Which thickness of a film with (11-20) faces gives Si2GeC (P6_3mc) a mean nearest-neighbour distance of 2.000 Å? A deviation of up to 0.002 Å is accepted. The mean nearest-neighbour distance is calculated with optB88-vdW in CP2K. The choice of setting is limited to 3.4, 5.1, 6.9 and 8.6 Å.

We start at 6.9 Å and get 2.004 Å. The result lies above the target. Which way to move is not yet clear, so a second run follows at 5.1 Å. It gives 2.000 Å. This meets the target, 2.000 Å, within the tolerance. The search took two runs.